The exercise asked at which biaxial strain in the (0001) plane the band gap of Zn2AlGa3O8 (R-3m) reached 5.03 eV, within 0.01 eV. Calculations with GLLB-SC in GPAW 26.7.0 were used to answer it. The structures used here had first been relaxed with a different method, PBEsol. The available settings were -0.75, 0, +0.75 and +1.5 %, and no calculations were made between or beyond them.

A first run was made at 0 %. It gave 5.11 eV. As the first value was too high and its trend unknown, a second run was made at +1.5 %, which gave 4.87 eV. From the last two runs, a linear estimate put the target at about +0.50 %. The nearest setting we could use was +0.75 %. It gave 5.03 eV. This was within the tolerance of the target, and the search ended after three runs.